## Finding the biaxial strain in the (0001) plane that gives WS2 (P6_3/mmc) a wanted strain normal to the plane

Question: at what biaxial strain in the (0001) plane is the strain normal to the plane of WS2 (P6_3/mmc) equal to 0.37 %, within 0.09 %? Method: GFN1-xTB calculations with tblite 0.8.0. The choice is limited to -2.4, -1.2, +1.2 and +2.4 %, the only settings at which runs can be made.

At +2.4 %, the first result is -0.88 %. The value is too low. Since a crystal that is stretched in a plane usually gets thinner across it, the next setting to try is -1.2 %, which gives 0.42 %.

That is close enough to 0.37 %, so we stop. An interpolation between the runs puts exactly 0.37 % at about -1.06 %.